**Searching among films that contain vanadium for a crystal with a chosen density of states near the Fermi level**

Target for this search: a density of states near the Fermi level of 0.463 states/eV per atom, within 0.030 states/eV per atom, among 16 films that contain vanadium. Candidates are calculated in turn with r2SCAN in the unnamed plane-wave code.

Earlier calculations already provide mean nearest-neighbour distance for all candidates, summarised in this table.

| candidate | crystal structure | film | mean nearest-neighbour distance (Å) |
|---|---|---|---|
| HfVN2(001) | Pmmn | 15.3 Å | 2.1233 |
| VMo3Si2Ge2(100) | – | 10 Å, V at the surface | 2.4872 |
| V8Au(101) | I4/mmm | 8.7 Å | 2.4353 |
| TiVC2(110) | P4/mmm | 10.5 Å | 2.0508 |
| TaVC2(10-10) | R-3m | 5.3 Å | 1.9571 |
| HfVO4(010) | Cmmm | 9.9 Å | 1.9326 |
| HfVSi4(010) | Amm2 | 3.6 Å | 2.4119 |
| VMo4Si2Ge(101) | I4/mcm | 6.5 Å | 2.5265 |
| VP(11-20) | NiAs type | 12.4 Å | 2.3359 |
| VPt3(111) | Cu3Au type | 11.3 Å | 2.6762 |
| V2Ru3Ge2(11-20) | R3m | 6.2 Å | 2.4653 |
| V2C(11-20) | CdI2 type | 7.1 Å | 1.9707 |
| V2In(110) | I4/mmm | 8.9 Å | 2.4872 |
| VCoB2(100) | I-4m2 | 7.4 Å | 1.9365 |
| VMoN2(11-20) | P6_3/mmc | 5.6 Å | 1.9743 |
| VO2(110) | rutile | 6.4 Å | 1.8040 |

The choice of candidates draws on earlier results for films that contain vanadium, in which those with a larger mean nearest-neighbour distance mostly show a higher density of states near the Fermi level.

For the first candidate, VMo3Si2Ge2(100), the density of states near the Fermi level comes out at 0.730 states/eV per atom.

Since the result is above the target, VP(11-20) is chosen next for its smaller mean nearest-neighbour distance of 2.3359 Å. Its result is 0.820 states/eV per atom.

Against the rule of thumb, VP(11-20) lands further from the target, which shows that mean nearest-neighbour distance alone does not decide. The search continues. Since the result is too high, TiVC2(110) is chosen next for its smaller mean nearest-neighbour distance of 2.0508 Å, and it gives 0.445 states/eV per atom.

That matches 0.463 states/eV per atom closely enough, so the search stops after three runs.